**Determination of the biaxial strain in its plane at which VClO (single layer) attains a prescribed mean nearest-neighbour distance**

For VClO (single layer), the biaxial strain in its plane is sought at which the mean nearest-neighbour distance amounts to 2.131 Å, with a tolerance of 0.003 Å. Calculations with LDA in SIESTA 5.4.2 serve to find it. The settings open to calculation are restricted to 0, +1.2, +2.4 and +4.8 %.

The starting point is 0 %, for which 2.070 Å is found. Because the current result is too low and stretching a crystal usually moves its atoms apart, the search proceeds to +2.4 %. The value found there is 2.098 Å. A linear estimate from the last two runs places the target at about +5.2 %. The run is therefore made at +4.8 %, the nearest available setting, and yields 2.130 Å. Since this falls within the tolerance, the search is complete, three runs having been made.

All runs described in the preceding paragraphs are collected in the following table, in the order in which they were performed.

```
strain (%)  mean nearest-neighbour distance (Å)
0                                         2.070
2.4                                       2.098
4.8                                       2.130
```